My aim was to find the biaxial strain in the (11-20) plane for which the volume per atom of Ta2W3CN4 (P-6m2) comes to 10.568 Å³ with an accuracy of 0.030 Å³. I did this with PBEsol in VASP 6.6.1. Runs were possible only at -2, -1, 0, +1 and +2 %, so I had to choose from these values.

My first run, at 0 %, gave 10.444 Å³. The value so far was too low. Since stretching a crystal usually gives it more volume, I moved to +2 %, which gave 10.738 Å³. The straight line through the two most recent points meets the target at about +0.8 %, so I chose +1 % as the nearest possible setting. This gave 10.589 Å³. That is close enough to the target of 10.568 Å³, and the search ended after three runs.